I want the thickness of a film with (001) faces at which Na3SbS4 (I-43m) has an ionisation energy of 7.159 eV, to within 0.010 eV. To find it, I run HSE06@PBE calculations in GPAW 26.7.0. All structures were first relaxed with r2SCAN, and I used them as they were. Runs are only possible at 7.1, 10.7, 14.2 and 17.8 Å.

The first run, at 10.7 Å, gives 6.966 eV.
Since the result is too low and a single run shows no direction, I add a run at 7.1 Å. It yields 7.159 eV.
This is within the tolerance, so the search ends here after two runs.